**Searching films with (11-20) faces for a target electron affinity**

The question is which of the 13 films with (11-20) faces reaches an electron affinity of 4.65 eV within 0.10 eV. Each candidate gets its own calculation with revPBE+D3(BJ) in CP2K. The crystal structures used here were relaxed beforehand with PBE.

Earlier calculations provide the band gap of every candidate. The table shows them.

```
candidate,crystal structure,film,band gap (eV)
InBP2(11-20),R3m,7.4 Å,0.64
Cs2RbKI4(11-20),–,"11 Å, K at the surface",3.59
AlH3(11-20),R-3c,4.5 Å,3.09
Cs2RbNaI4(11-20),–,"11 Å, Na at the surface",3.55
AlB3N4(11-20),P3m1,4.1 Å,1.76
Al2GaIn2P5(11-20),R3m,4.0 Å,2.16
GaInAsN(11-20),P3m1,3.7 Å,1.37
InAlN2(11-20),P3m1,6.7 Å,1.20
GaIn4Sb3As2(11-20),R3m,9.0 Å,0.72
Ga2SbAs(11-20),P3m1,4.2 Å,1.61
AlGaO3(11-20),R-3,7.4 Å,2.25
LaGaO3(11-20),R-3c,11.2 Å,2.60
InN(11-20),wurtzite,7.1 Å,0.58
```

Earlier results on films with (11-20) faces give a trend. Where the band gap is larger, the electron affinity is mostly smaller. The choice of candidate follows it.

The first calculation, for InBP2(11-20), gives 4.28 eV. This is below the target. A candidate with a smaller band gap is needed, and InN(11-20) (0.58 eV) is chosen. It gives 4.67 eV. This crystal is the one sought. No further candidates need checking.